The task: find the biaxial strain in the (001) plane at which Co3Ni3Pt2 (P-4m2) has a volume per atom of 11.512 Å³, to within 0.020 Å³. We compute with LDA in VASP. Runs are possible at -1.6, -0.8, 0, +0.8 and +1.6 %, and at no other setting.

We start at +0.8 % and obtain 11.425 Å³.

We know that stretching a crystal usually gives it more volume. With the current value too low, this points to +1.6 %, which yields 11.498 Å³. This matches the target 11.512 Å³ within the tolerance, so no further run is needed. The search uses two runs.